At which pressure does the change in volume per atom of ZnTe (zinc blende) come to -1.7 %, give or take 0.1 %? We answer this with LDA runs in GPAW 26.7.0. The available settings are limited to 0.5, 1, 1.5 and 2 GPa, and the answer must be sought among these.

We started at 2 GPa and got -3.2 %.

First run was at the edge of the available settings, and the value fell short. That leaves only settings on one side to try. Running 1 GPa next: -1.7 %. That is within the tolerance, so the search stops here after two runs.